Target: a formation energy of −3.179 eV/atom, within 0.100 eV/atom, among 14 crystals of space group I4/mmm that contain oxygen. Candidates were calculated one by one with MACE-MPA-0 in MACE.

Earlier calculations give the volume per atom of each candidate:

<table>
<tr><th>candidate</th><th>volume per atom (Å³)</th></tr>
<tr><td>CsAgO</td><td>28.2</td></tr>
<tr><td>Hf3Nb2O10</td><td>10.8</td></tr>
<tr><td>Zr2Hf3O10</td><td>11.1</td></tr>
<tr><td>BaSr2Hf4PbO12</td><td>14.4</td></tr>
<tr><td>Cd4Bi2O</td><td>24.1</td></tr>
<tr><td>Ba2SrCaNb4O12</td><td>13.8</td></tr>
<tr><td>Ba3Tl2O6</td><td>19.2</td></tr>
<tr><td>Li2Ta2CdO7</td><td>12.2</td></tr>
<tr><td>Sr2Mg3As2O2</td><td>18.6</td></tr>
<tr><td>Zn2InPO2</td><td>15.0</td></tr>
<tr><td>Mg4Bi2O</td><td>20.3</td></tr>
<tr><td>Sr8Sb4H2O</td><td>29.0</td></tr>
<tr><td>La2SbO2</td><td>22.9</td></tr>
<tr><td>Gd2CuO4</td><td>13.0</td></tr>
</table>

The choice is guided by earlier results for crystals of space group I4/mmm that contain oxygen: in these, a larger volume per atom usually comes with a higher formation energy.

1. The first candidate is Ba2SrCaNb4O12, with a formation energy of −2.885 eV/atom.
2. Too high. A smaller volume per atom should help, so Li2Ta2CdO7 (12.2 Å³) comes next, giving −2.509 eV/atom.
3. With Li2Ta2CdO7 the result drifted away from the target, against expectation from the volume per atom. So the volume per atom is not all that counts, and we went on. To bring the value down, the next candidate is Hf3Nb2O10, with a smaller volume per atom of 10.8 Å³. It gives −3.171 eV/atom.

This crystal matches the target of −3.179 eV/atom, and the search stops.